Calculations with PBEsol in VASP search 12 crystals of the Cu3Au type for a maximum zone-centre phonon frequency without LO shift of 110.8 cm⁻¹, within 7.0 cm⁻¹, one candidate at a time.

The table below collects the mean nearest-neighbour distance of every candidate, taken from earlier calculations.

| candidate | mean nearest-neighbour distance (Å) |
|---|---|
| Au3Pb | 3.0252 |
| NaTl3 | 3.3694 |
| InSn3 | 3.3381 |
| TaZn3 | 2.7367 |
| FePt3 | 2.7269 |
| GaCu3 | 2.5733 |
| AlPt3 | 2.7384 |
| ZnAl3 | 2.8157 |
| NbPt3 | 2.7925 |
| Co3Au | 2.5751 |
| CaBi3 | 3.4757 |
| Ni3Cu | 2.4648 |

Among crystals of the Cu3Au type, a larger mean nearest-neighbour distance mostly goes with a lower maximum zone-centre phonon frequency without LO shift, as earlier results show. The search uses this to pick candidates. A calculation for Co3Au, the first candidate, yields 238.3 cm⁻¹. That is too high, so the next candidate has a larger mean nearest-neighbour distance: InSn3, at 3.3381 Å. It gives 101.7 cm⁻¹. Too low, so we pick a crystal with a smaller mean nearest-neighbour distance. The choice is Au3Pb, at 3.0252 Å, which gives 112.0 cm⁻¹. This matches the target of 110.8 cm⁻¹, and the search stops after three runs.